In this example, the question is at which biaxial strain in the (001) plane the mean nearest-neighbour distance of Ge2Sn4Te3Se3 (P2/m) reaches 2.9096 Å, within 0.0010 Å. To answer it, we run calculations with LDA in CP2K 2026.2. Before you choose, check which settings are available. The calculations exist only for -1, -0.5, 0, +0.5 and +1 %.

As a first run, we take 0 %. This gives 2.9195 Å. So far the value is too high. Since stretching a crystal usually moves its atoms apart, the next setting should lie on the side this points to, so we try -0.5 %. It gives 2.9133 Å. Next, we draw a straight line through the last two points. It meets the target near -0.80 %, so we run at -1 %, the closest setting, and get 2.9070 Å. Since -1 % and -0.5 % are neighbouring settings and their results lie on opposite sides of 2.9096 Å, there is nothing in between to try, and neither result is within the tolerance. The best we can report is -1 %, with 2.9070 Å. Linear interpolation between the two gives about -0.79 % as the point where the target would be reached.